**Finding the biaxial strain in the (001) plane at which Mn2FeNi9 (Cmmm) reaches a target strain normal to the plane**

Calculations with MACE-MPA-0 in MACE are used to determine the biaxial strain in the (001) plane at which the strain normal to the plane of Mn2FeNi9 (Cmmm) equals 1.96 %, within a tolerance of 0.20 %. The setup permits calculations at -2, -1, +1 and +2 %, and no other values can be chosen.

A first calculation is made at +1 %. The result is -1.06 %. Because the current value is too low and a crystal that is stretched in a plane usually gets thinner across it, the setting is moved accordingly. The run at -1 % gives 1.03 %. According to a straight line through the last two points, the target lies at roughly -1.9 %. At -2 %, the nearest available setting, the value is 2.05 %. With this value the target of 1.96 % is met within the tolerance, and the search is finished.